Minimum direct gap of CsAu (CsCl type) as a function of strain along [001] under uniaxial stress

Here the minimum direct gap of CsAu (CsCl type) should come out at 1.69 eV, within 0.01 eV. The unknown is the strain along [001] under uniaxial stress. We search for it with r2SCAN runs in Quantum ESPRESSO. Before these calculations, each crystal structure had been relaxed with PBEsol. Calculations can be run at -3.6, -2.4, -1.2 and 0 %, and at no other setting.

A first calculation at 0 % gives 1.79 eV. The first setting was the outermost one available. Its value was too high. So the remaining choices all lie on one side. We try −1.2 % next and obtain 1.77 eV.

Closer, but not there yet. Going further, to −3.6 %, gives 1.69 eV. The target is met, so the search finishes.